Using CP2K 2026.2 at the PBE level, we search for the biaxial strain in the (010) plane at which the volume per atom of AlAg (Pmmn) equals 16.877 Å³ within 0.030 Å³. In the present work, only the settings -1.2, 0, +1.2 and +2.4 % were accessible to calculation.

A first calculation is made at 0 %, giving 16.966 Å³. The value obtained so far is too high. Since stretching a crystal usually gives it more volume, the next run used -1.2 %, which gave 16.802 Å³. No available setting meets the target of 16.877 Å³ within the tolerance. The adjacent settings -1.2 % and 0 % bracket it, and the nearer result is that of -1.2 %, namely 16.802 Å³. A straight line between the two results would reach the target near -0.7 %.